## Tuning the volume per atom of In2CoNi (P4/mmm) through the share of In replaced by Al

To find the share of In replaced by Al at which In2CoNi (P4/mmm) attains a volume per atom of 13.68 Å³, within 0.20 Å³, we performed a series of PET-OMat-S calculations with UPET 0.3.1. Since runs are possible only at 0, 25, 50, 75 and 100 %, the answer is restricted to these values.

We began at 0 %, where the calculation yields 15.48 Å³. With the first run at the edge of the range giving too high a value, the search could continue in one direction only, and the run at 50 % then gave 13.74 Å³. This is close enough to the target of 13.68 Å³ to fall within the tolerance, which ended the search.